At which biaxial strain in the (001) plane does the strain normal to the plane of BN (zinc blende) reach 0.61 %, within 0.08 %? To answer this, we ran PBE calculations in Quantum ESPRESSO. Runs exist for -2, -1, +1 and +2 % and for no other settings.

Starting at -1 %, we get 0.43 %. The value so far is too low. Since a crystal that is stretched in a plane usually gets thinner across it, the next setting to try is -2 %, which gives 0.85 %. Neither -2 % nor -1 % gives a result within the tolerance, although the target of 0.61 % lies between them and no setting sits in between. The best available is -1 %, which gives 0.43 %. Drawing a straight line between the two results, the target would be reached at roughly -1.4 %.